Here the target is a volume per atom of 18.1 Å³ for BaSrO2 (P4/mmm), within 0.1 Å³, and the quantity we vary is the pressure. Calculations are done with PBEsol in VASP 6.6.1. Keep in mind that calculations are available only at 0, 3, 6 and 12 GPa, so the answer has to be one of these settings.

At 0 GPa, the first calculation yields 19.2 Å³.
So far the result is too high. Recall that pressure lowers the volume per atom. Following that, we try 6 GPa next and obtain 18.1 Å³.
That is close enough to the target of 18.1 Å³, and the search ends after two runs.